### Searching crystals of four elements for a target formation energy

The target is a formation energy of −2.34 eV/atom, with a tolerance of 0.10 eV/atom. There are 13 crystals of four elements to choose from. Each formation energy comes from a PBEsol calculation in Quantum ESPRESSO.

Previously calculated values of the volume per atom are shown below. Each row is one candidate.

```
candidate   structure  volume per atom (Å³)
Y2Sc5AlN8        C222                11.718
TaRuWMo         F-43m                15.394
AgAuRe2O8         I-4                13.524
Cd2HgTe2Se       P3m1                32.404
CdHgTeS          P3m1                29.727
TaCoNiSi2       I-4m2                12.463
Cu2ZnSnSe4      I-42m                22.665
Ca2LiReO6       Fm-3m                11.082
ZnAl4CdO8       F-43m                10.053
Ca2ScNbO6        Pmm2                13.086
B4Sb2AsP          R3m                15.188
La4H2N3F         P2/m                16.730
Al3B2AsP4         R3m                17.220
```

Earlier results for crystals of four elements show a trend. Those with a larger volume per atom mostly have a higher formation energy. This trend guides the choice of candidates.

Candidate one is La4H2N3F. Its calculated formation energy is −1.57 eV/atom. The value exceeds the target. The search moves to a smaller volume per atom. Y2Sc5AlN8 has 11.718 Å³ and gives −1.82 eV/atom. The value is too high. The next crystal, ZnAl4CdO8, has a smaller volume per atom of 10.053 Å³. The result is −2.59 eV/atom. The last two results, joined by a straight line, suggest a volume per atom of about 10.594 Å³. Ca2LiReO6 is nearest among those left, at 11.082 Å³. It gives −2.35 eV/atom. The search is complete after four runs. This crystal meets the target.